## Finding the share of Au replaced by Pd that gives Au (bcc) a chosen density

The question here is at which share of Au replaced by Pd the density of Au (bcc) reaches 14.906 g/cm³, to within 0.300 g/cm³. We answer it with PBE calculations in VASP. The available settings are 0, 25, 50, 75 and 100 %. Any answer therefore has to be one of these values.

We begin at 0 % and obtain 18.140 g/cm³.

With the starting setting at one extreme and its result too high, the remaining options all lay in one direction. Following that direction, 25 % was run next and gave 16.696 g/cm³.

Drawing a straight line through the last two results, we expect the target near 56 %. We take the closest setting we can, 50 %, and get 15.109 g/cm³.

That is close enough to the target of 14.906 g/cm³, and no further runs were needed. In total the search took three runs.

All runs mentioned so far appear below, listed in the order they were made.

\begin{tabular}{lr}
\hline
share replaced (\%) & density (g/cm³) \\
\hline
0 & 18.140 \\
25 & 16.696 \\
50 & 15.109 \\
\hline
\end{tabular}